### A search through films with (11-20) faces for a given ionisation energy

The task is to find a crystal among 10 films with (11-20) faces whose ionisation energy is 5.70 eV. A deviation of 0.09 eV is allowed. We calculate one candidate after another with PBEsol in SIESTA. The atomic positions and cells had already been relaxed with PBE.

For each candidate, the band gap is already known from previous calculations. The table collects them.

| candidate | crystal structure | film | band gap (eV) |
|---|---|---|---|
| CsKPtBr3Cl3(11-20) | R3m | 11.2 Å | 1.500 |
| Cs2PtI3Cl3(11-20) | R3m | 16.1 Å | 1.069 |
| YAl2InN4(11-20) | P3m1 | 8.5 Å | 1.375 |
| Si6SnC(11-20) | R3m | 3.8 Å | 0.196 |
| Ge2Sn(11-20) | P3m1 | 6.4 Å, H-capped | 0.991 |
| Al2In3As4P(11-20) | R3m | 6.3 Å | 0.512 |
| Li2TaNbO6(11-20) | R-3 | 7.8 Å | 2.594 |
| HgAs2O6(11-20) | P-31m | 7.4 Å | 2.045 |
| KSbO3(11-20) | R-3 | 8.2 Å | 2.092 |
| Al3B2As3P2(11-20) | R3m | 7.5 Å | 0.812 |

The choice is guided by earlier results for films with (11-20) faces. In those, the band gap and the ionisation energy mostly increase together. A larger band gap therefore points to a higher ionisation energy.

1. Al3B2As3P2(11-20) is calculated first. Its ionisation energy is 5.21 eV.
2. This is too low. So we pick a crystal with a larger band gap: Cs2PtI3Cl3(11-20), with 1.069 eV. It gives 5.74 eV.

The tolerance is met. We have found the crystal we were looking for.